This search varies the biaxial strain in its plane for NbSe2 (single layer) until its mean nearest-neighbour distance comes within 0.001 Å of 2.580 Å. Each run uses LDA in VASP. Runs are possible only at -0.75, 0, +0.75 and +1.5 %.

At 0 %, the first result is 2.574 Å.

Because stretching a crystal usually moves its atoms apart, a value that is too low calls for a step toward +0.75 %. That run yields 2.580 Å.

This lies within the tolerance, so the search ends after two runs.